Exercise: setting the in-plane stress of Cu2GePbS4 (I-4) by changing the biaxial strain in the (001) plane

Using PBEsol in the unnamed plane-wave code, we search for the biaxial strain in the (001) plane at which the in-plane stress of Cu2GePbS4 (I-4) equals 1.19 GPa within 0.10 GPa. The available runs cover -2.4, -1.2, +1.2 and +2.4 %, and no other settings.

Our first run is at −2.4 %. The result is −1.49 GPa. At this point the result is too low, and more stretching needs more tensile stress. The search therefore continues with +1.2 %, which yields 0.62 GPa. Drawing a straight line through the last two results, we expect the target at about +2.2 %. We run at the closest available setting, +2.4 %, and get 1.16 GPa. That meets the target of 1.19 GPa within the tolerance, and the search ends.